The task is to find the shear strain ε_xy at which GaAs (zinc blende) has a band gap of 0.37 eV, to within 0.01 eV. I use LDA in the unnamed code for the runs. Calculations can be run at 0, +0.86, +1.14, +1.43, +1.71 and +2 %, but not at values in between or beyond these.

I start at 0 %, which gives 0.49 eV. Because the first run, at the end of the range, gave a value that was too high, I could only move in one direction. I chose +0.86 % and obtained 0.41 eV.

The last step went the right way but not far enough, so I run further on at +1.14 %. It gives 0.39 eV. Drawing a straight line through the last two points, I expect the target at about +1.42 %. The run at +1.43 %, the nearest setting, gives 0.36 eV. The value is within the tolerance, which completes the search in four runs.